Question: which of 13 crystals of space group Pm-3m has a volume per atom of 12.005 Å³, within 0.800 Å³? The volume per atom is calculated with r2SCAN in GPAW, one candidate at a time.

The mean atomic mass of each candidate is already known:

| candidate | mean atomic mass (u) |
|---|---|
| Li8Se3S | 27.04 |
| Mg3SiO | 23.40 |
| Li3ClO | 14.45 |
| Ta3InC | 133.94 |
| Hg3PbTe4 | 164.92 |
| Te | 127.60 |
| Pb4TeSe3 | 149.16 |
| Ga4C | 58.18 |
| NbO | 54.45 |
| CaB6 | 14.99 |
| Sc4As3P | 54.45 |
| Ca3AsBr3 | 62.12 |
| Mg3PbS4 | 51.04 |

Guide: among crystals of space group Pm-3m, earlier results link a higher mean atomic mass with a larger volume per atom in most cases.

Pb4TeSe3 is calculated first and gives 30.818 Å³. To lower the result, the next crystal has a lower mean atomic mass: Mg3SiO, 23.40 u, giving 14.689 Å³. Too high, so next a crystal with a lower mean atomic mass: Li3ClO, at 14.45 u. It gives 11.651 Å³. This matches the target of 12.005 Å³, so this crystal is the one sought. The search ends after three runs.